### Selection of a crystal by maximum zone-centre phonon frequency without LO shift from crystals that contain barium

To identify which of 15 crystals that contain barium reaches a maximum zone-centre phonon frequency without LO shift of 702 cm⁻¹, within 20 cm⁻¹, the candidates are calculated in turn with PBEsol in VASP.

For each candidate, the mean nearest-neighbour distance from earlier calculations is shown in the table.

| candidate | structure | mean nearest-neighbour distance (Å) |
|---|---|---|
| Ba2MgS3 | P-3m1 | 2.930 |
| Ba2YBiO6 | Fm-3m | 2.289 |
| BaSr2O3 | P-3m1 | 2.609 |
| BaAlSn | P-6m2 | 3.004 |
| BaSnF6 | R-3m | 2.084 |
| BaPI | Cc | 2.851 |
| Ba2MgWO6 | Fm-3m | 2.135 |
| BaSr2S3 | P-3m1 | 3.033 |
| BaS | zinc blende | 3.003 |
| BaCuF3 | cubic perovskite | 2.269 |
| BaSO3 | P2_1/m | 1.785 |
| BaHI | P4/nmm | 2.936 |
| BaSrZr2O6 | Pmm2 | 2.217 |
| BaMgAgN | F-43m | 3.000 |
| BaPd2SbP | P4mm | 2.676 |

For crystals that contain barium, a larger mean nearest-neighbour distance has mostly been found together with a lower maximum zone-centre phonon frequency without LO shift. The next candidate is chosen on this basis.

1. For BaSrZr2O6, taken first, the maximum zone-centre phonon frequency without LO shift is found to be 752 cm⁻¹.
2. Since the target has been exceeded, Ba2YBiO6 is chosen for its larger mean nearest-neighbour distance of 2.289 Å, and it gives 713 cm⁻¹.

This crystal matches the target of 702 cm⁻¹, and the search is stopped.